Finding the pressure at which H2C4SN (P2_1/c) attains a chosen effective hole mass

At what pressure does H2C4SN (P2_1/c) reach an effective hole mass of 1.715 mₑ, within 0.040 mₑ? I addressed this with a series of rVV10 calculations in the unnamed code. Calculations can be carried out only at the following settings: 0, 2, 4 and 6 GPa.

I started the search at 0 GPa, which gave 2.482 mₑ. Starting from an extreme setting gave a value that was too high. With every remaining setting on one side, 2 GPa was tried next, and the result was 2.100 mₑ. The last two runs, joined by a straight line, point to about 4.0 GPa. At 4 GPa, the closest available setting, I obtained 1.890 mₑ. A straight line through the last two runs reaches the target at about 5.7 GPa. The nearest available setting is 6 GPa, which gave 1.734 mₑ. This lies within the tolerance around the target of 1.715 mₑ, so I ended the search after four runs.